The aim was to find the pressure that brings the change in volume per atom of TiRuBi2O6 (R-3m) to −4.30 %, within 0.20 %. I calculated it with r2SCAN in VASP. Only the settings 1.5, 3, 4.5 and 6 GPa are open to calculation here.

My first run was at 1.5 GPa, and the result is −1.25 %. The first run was at an extreme setting and gave a value that was too high. Only settings on one side of it remain, so I continued with 4.5 GPa, which gives −3.44 %. The linear estimate from the last two runs is about 5.7 GPa. I used 6 GPa, the nearest setting available, and it gives −4.42 %. With this result the search is finished, after three runs in total.

The table below lists all runs described above, in the order in which I made them.

<table>
<tr><th>pressure (GPa)</th><th>change in volume (%)</th></tr>
<tr><td>1.5</td><td>−1.25</td></tr>
<tr><td>4.5</td><td>−3.44</td></tr>
<tr><td>6</td><td>−4.42</td></tr>
</table>